Target: a volume per atom of 16.32 Å³, with a tolerance of 0.60 Å³, from a pool of 9 crystals of space group Amm2. We calculate candidates one by one with LDA in CP2K 2026.2.

The mean atomic mass of each candidate is already known and listed here.

| candidate | mean atomic mass (u) |
|---|---|
| Si7Sn | 39.41 |
| Al4SiSnO10 | 25.92 |
| Rb2CaSnBrCl5 | 58.69 |
| In4SbAs3 | 100.73 |
| AlB5P6 | 22.24 |
| Al4As3P | 45.46 |
| La2I3Br3 | 112.28 |
| Si3Ge5 | 55.93 |
| Si5Pb3 | 95.25 |

Among crystals of space group Amm2, a higher mean atomic mass has mostly gone with a larger volume per atom in earlier results. That guides which candidate we try.

The first calculation, for In4SbAs3, gives a volume per atom of 29.16 Å³.

Since that is too high, we choose Al4As3P, with a lower mean atomic mass of 45.46 u, and obtain 21.72 Å³.

Too high, which points to a lower mean atomic mass. AlB5P6, at 22.24 u, gives 16.47 Å³.

That matches the target 16.32 Å³ within the tolerance, so this is the crystal we wanted.